For Mg14AgSb (P-6m2), we searched for the strain along [0001] under uniaxial stress at which the uniaxial stress equals 1.1 GPa to within 0.1 GPa, using PBEsol as implemented in VASP 6.6.1. The setting can take only the values -2, -1, +1 and +2 %, and no other values were available for the calculations.

The search begins at +1 %, with a result of 0.7 GPa. At this point the value is too low. It is known that more stretching needs more tensile stress. Following this, we chose +2 %, which gives 1.3 GPa. The search ends without a setting that satisfies the tolerance. Although the target of 1.1 GPa falls between the results at +1 % and +2 %, both miss it by more than the tolerance. The nearer result is that of +2 %, at 1.3 GPa, and interpolating linearly gives about +1.7 %.